# The mean nearest-neighbour distance of crystals that contain bromine and a search for a chosen value

This search asks which of 9 crystals that contain bromine reaches a mean nearest-neighbour distance of 2.9885 Å, within 0.0400 Å. We use PBEsol in VASP 6.6.1 and calculate one candidate at a time. We do not need to calculate the mean atomic mass, because it is already known for all candidates, and the table lists it.

| candidate | structure | mean atomic mass (u) |
|---|---|---|
| BaSrBrN | P2/m | 80 |
| Ti2BrN | P-6m2 | 47 |
| Cs3BrCl2 | P-3m1 | 92 |
| BaSr3Br2N2 | Pm | 74 |
| Mg4Cr4P4Br3Cl | Imm2 | 44 |
| Rb3NaBr4 | Pm-3m | 75 |
| K3W2Br10O | I4/mmm | 81 |
| Zn6AsP2Br3 | P2 | 64 |
| Cs2CdPbBr6 | Fm-3m | 106 |

To choose among the candidates, we relied on a trend seen in earlier results for crystals that contain bromine: a higher mean atomic mass mostly goes with a larger mean nearest-neighbour distance. The first candidate is BaSr3Br2N2, and its mean nearest-neighbour distance comes out as 2.7712 Å. That lies below the target, so we move to K3W2Br10O, which has a higher mean atomic mass of 81 u. The calculation gives 2.5831 Å. With K3W2Br10O, the value went the wrong way, contrary to what the rule of thumb suggests. Evidently the mean atomic mass alone does not decide the outcome. We carry on. Since we are below the target, we look for a higher mean atomic mass. For Cs2CdPbBr6 it is 106 u, and the result is 3.0126 Å. So this is the crystal that was sought, and the search ends at this point.